The aim is to find, among 13 crystals of space group Pnma, one with a volume per atom of 11.4 Å³, within 0.5 Å³. We calculate the volume per atom for one candidate at a time with PBE+U in VASP.

The candidates and their known values of mean atomic mass are listed below.

```
candidate,mean atomic mass (u)
GdTiO3,51
GdGaCo,95
LiCoAsO4,29
Pr2GdSe3N,99
EuAlAu,125
ErCoO3,55
EuAlCo,79
EuYGaSi3,66
MnSiPbO4,51
MnCoSiO4,29
RbVOF4,33
GdRuGe,110
EuSc2PdSi3,62
```

In earlier results for crystals of space group Pnma, the ones with a higher mean atomic mass have mostly had a larger volume per atom too. We use this to pick the next candidate.

We start with EuAlCo, which gives 19.7 Å³.

The result is above the target, so the next candidate should have a lower mean atomic mass. LiCoAsO4, with 29 u, comes out at 11.3 Å³.

So this is the crystal we were looking for.